The question is which strain along [100] under uniaxial stress brings the uniaxial stress of TaWMo2N2 (P2_1/m) to 5.3 GPa, within 1.0 GPa. Each run uses PBEsol in VASP 6.6.1. The search is limited to runs at -3, -1.5, +1.5 and +3 %.

Run one: −3 %, with −12.8 GPa.

The current value is too low. As more stretching needs more tensile stress, the search steps to +1.5 % and obtains 5.7 GPa.

This is within tolerance of the target, 5.3 GPa, and the search ends after two runs.